# Finding the biaxial strain in the (0001) plane that gives Te (P3_221) a target strain normal to the plane

To find the biaxial strain in the (0001) plane at which Te (P3_221) has a strain normal to the plane of 1.5 % (within 0.3 %), I ran a series of PET-OMat-S+D3(BJ) calculations in UPET 0.3.1. It should be said that the calculations are restricted to -2, -1, +1 and +2 %.

At +1 %, the calculation gives -1.3 %. Because a crystal that is stretched in a plane usually gets thinner across it, and the current value is too low, the appropriate next step is -2 %. The run there gives 2.9 %. Linearly, the target would be reached at about -1.0 %. The nearest setting available is -1 %, and it yields 1.5 %. This lies within the tolerance, so the search ends here.